Among 11 crystals that contain cobalt, one with a formation energy of -0.26 eV/atom is sought, within 0.03 eV/atom. The candidates are calculated one by one with MACE-MPA-0 in MACE. For reference, the table gives the mean nearest-neighbour distance of all candidates. The numbers are from earlier calculations.

| candidate | structure | mean nearest-neighbour distance (Å) |
|---|---|---|
| NbCo3Ru2 | P3m1 | 2.5358 |
| CoCuP4 | P-1 | 2.2308 |
| Ti3CoPd2Ge3 | Amm2 | 2.4949 |
| TiCo4W | F-43m | 2.4833 |
| CoMo2 | Fmmm | 2.5516 |
| CoMoSi2 | P4/mmm | 2.4730 |
| TiCoSi | P-62m | 2.4181 |
| Co3Pd2RuSi3 | Amm2 | 2.3304 |
| AlCoAg | I4mm | 2.5233 |
| Fe2Co2Ni2PdPt | R3m | 2.5293 |
| MnCo2B | Pnma | 2.0782 |

Earlier results for crystals that contain cobalt show a trend. Those with a larger mean nearest-neighbour distance mostly have a higher formation energy. This trend guides the choice of candidates.

First, CoCuP4 is calculated. It gives -0.21 eV/atom. The value exceeds the target. The search moves to a smaller mean nearest-neighbour distance. MnCo2B has 2.0782 Å and gives -0.24 eV/atom. This crystal meets the target. No further candidates were checked.